The aim here is to find the biaxial strain in the (001) plane at which the in-plane stress of Na3AlSeC (Ima2) reaches 0.669 GPa, within 0.060 GPa. Calculations with MACE-MPA-0 in MACE provide the answer. Runs are available at -2, -1, +1 and +2 % and at no other settings.

Starting at −1 %, the calculation returns −0.607 GPa.

It is known that more stretching needs more tensile stress. Since the value found so far is too low, the search shifts accordingly to +1 %, where the result is 0.496 GPa.

The last step went the right way but not far enough, so the next run goes further, to +2 %. It gives 0.785 GPa.

The search closes without a match. The target of 0.669 GPa lies between the results for +1 % and +2 %, two adjacent settings, but both miss by more than the tolerance allows. Of the pair, +2 % comes nearest with 0.785 GPa. Interpolating linearly between them puts the target at about +1.6 %.